### Screening crystals that contain oxygen for a given refractive index

The question here is which of 12 crystals that contain oxygen has a refractive index of 1.64, within 0.04. The refractive index was calculated with PBE in VASP, for one candidate at a time. For each candidate, the minimum direct gap is already known from earlier calculations, as listed below.

```
candidate	minimum direct gap (eV)
KAu3O2 (P-3m1)	1.844
MgSiO3 (C2/c)	4.720
PbZrO3 (cubic perovskite)	2.436
SnO2 (C222_1)	2.055
Ti2SnPbO6 (R-3)	2.094
Mg3ZnO4 (Imm2)	2.708
Mg2TaAlO6 (P4/mmm)	2.529
BaSrTi2O6 (Fm-3m)	1.779
ZrO2 (Pbcn)	4.235
SrTi2SnO6 (Fm-3m)	1.617
HfGeO4 (P2_1/c)	2.393
LaOF (P4/nmm)	4.705
```

Among crystals that contain oxygen, a larger minimum direct gap mostly goes with a lower refractive index, according to earlier results. This guides which candidate to try next.

1. The search begins with Mg2TaAlO6. Its refractive index is 2.12.
2. The value lies above the target. A crystal with a larger minimum direct gap is therefore next: ZrO2, whose minimum direct gap is 4.235 eV. It gives 2.25.
3. For ZrO2, the value moved away from the target instead of toward it. Clearly the minimum direct gap is not the only factor, but the search goes on. Since the result is too high, we moved to a larger minimum direct gap and calculated MgSiO3 (4.720 eV), obtaining 1.67.

This crystal therefore meets the requirement, and no further candidates need to be calculated.